Which of 10 crystals of space group P-6m2 that contain nitrogen has a density of 2.04 g/cm³, within 0.40 g/cm³? I worked through them one at a time with optB88-vdW calculations in CP2K.

For each candidate I already had the mean atomic mass, shown in this table.

```
candidate  mean atomic mass (u)
In2PN                     68.66
B2SbN                     39.35
TaNbCN                    74.97
ZrHfN2                    74.43
TaMoN2                    76.23
B2AsN                     27.64
AlBPN                     20.69
NbMoN2                    54.22
WN2                       70.62
B2PN                      16.65
```

Among crystals of space group P-6m2 that contain nitrogen, a higher mean atomic mass has mostly gone with a higher density in earlier results. I relied on that when picking candidates. I began with TaNbCN. Its density comes out at 11.00 g/cm³. Since the value is too high, the next choice is AlBPN, whose mean atomic mass is lower at 20.69 u. The result is 2.14 g/cm³. That matches 2.04 g/cm³, so this is the crystal I was after, found in two runs.